The task is to find, among 9 crystals that contain hafnium, one with a shear modulus of 40.20 GPa within 4.00 GPa. The shear modulus is calculated with PET-OMat-S in UPET, candidate by candidate. Earlier calculations give the following formation energy for the candidates:

```
candidate,formation energy (eV/atom)
ZrHf3CN (Amm2),-0.984
Hf2NbCN2 (P-3m1),-1.295
HfGe5N8 (Pm),-0.294
HfCoNiSi2 (I-4m2),-0.735
Zr3Hf2NbN6 (P3m1),-1.645
HfTi3ZnAu (Cm),-0.272
Hf3Ga3Mo2 (P6_3/mcm),-0.393
Hf3Co3SiGe2 (P-6),-0.683
HfRh3 (Cu3Au type),-0.746
```

Among crystals that contain hafnium, a higher formation energy has mostly gone with a lower shear modulus in earlier results, and the choice follows this.

Run 1, Hf2NbCN2: 152.41 GPa.

The result is above the target, so the next candidate has a higher formation energy. HfGe5N8, at −0.294 eV/atom, gives 41.07 GPa.

With the target, 40.20 GPa, met, this is the crystal sought. The search ends after two runs.